# Pressure and the lattice parameter b of SnGeSiC (Pmm2)

Calculations with PBE+D3 in CP2K are used to find the pressure at which SnGeSiC (Pmm2) attains a lattice parameter b of 3.861 Å, to within 0.007 Å. Calculations are available only at the settings 0, 4, 8 and 16 GPa.

At 0 GPa, the initial run gives 3.999 Å. The value obtained so far is too high. Since pressure usually shortens the lattice parameters, the next run uses 8 GPa, which gives 3.916 Å. A straight line through the last two runs reaches the target at about 13.3 GPa. The nearest available setting is 16 GPa, which gives 3.864 Å. With the result inside the tolerance, the search is complete after three runs.